ZrGeO4 (I4_1/a): biaxial strain in the (100) plane required for a target minimum direct gap

Aim: find the biaxial strain in the (100) plane at which ZrGeO4 (I4_1/a) has a minimum direct gap of 4.434 eV, within 0.008 eV. Calculations with HLE17 in VASP 6.6.1. The structures used here were first relaxed with HSE06. Settings that can be run are limited to -1.6, -0.8, 0, +0.8 and +1.6 %.

Starting at 0 %, the result is 4.493 eV. Result too high, direction unknown from one point. Run at +0.8 % gives 4.456 eV.

The last two runs, joined by a straight line, put the target near +1.28 %. At +1.6 %, the nearest setting, the result is 4.414 eV. +0.8 % and +1.6 % are adjacent settings. The target 4.434 eV lies between their results, but neither is within tolerance. Closest: +1.6 %, with 4.414 eV. Linear interpolation between the two reaches the target at about +1.22 %.